Goal: among 13 point defects in crystals that contain antimony, find one with a change in volume per atom of 1.349 % within 0.200 %. Each candidate is calculated in turn with PBEsol using GPAW 26.7.0.

From earlier calculations, each candidate has a known distance to the site's neighbours:

```
candidate,crystal structure,defect,mean distance to neighbours (Å)
In4SbAs3,Amm2,16.7% Sn,2.75
Bi2Sb2Te3Se3,C2/m,"I-doped, cell of 30 atoms",3.19
Al2GaSb3,P3m1,25% Zn,2.61
B3SbAs2,P3m1,"Sn-doped, cell of 24 atoms",2.23
AlIn2SbP2,Imm2,"Sn-doped, cell of 30 atoms",2.69
BaMn2Sb2,I4/mmm,25% Mo,2.65
HfFe2MoSb2,R3m,"Zr-doped, cell of 24 atoms",2.83
Cs3Sb2Cl9,P321,"Pb-doped, cell of 28 atoms",2.75
AlGaInSb3,P3m1,"As-doped, cell of 24 atoms",2.55
GaAlSb2,R3m,"Pb-doped, +2.4% biaxial strain in the (0001) plane, cell of 28 atoms",2.94
MnNiSb,half-Heusler,25% Ge,2.43
SnSbPS6,R3,"Cd-doped, cell of 36 atoms",2.69
SrHfZn4Sb4,P2/m,25% In,3.01
```

Earlier results for point defects in crystals that contain antimony show that those with a larger distance to the site's neighbours mostly have a larger change in volume per atom. This guides the choice.

With In4SbAs3 with 16.7% Sn as the starting point, the result is 2.486 %. Above target, so the search moves to a smaller distance to the site's neighbours: BaMn2Sb2 with 25% Mo at 2.65 Å gives 1.223 %. This crystal is the one sought, matching 1.349 %. The search ends after two runs.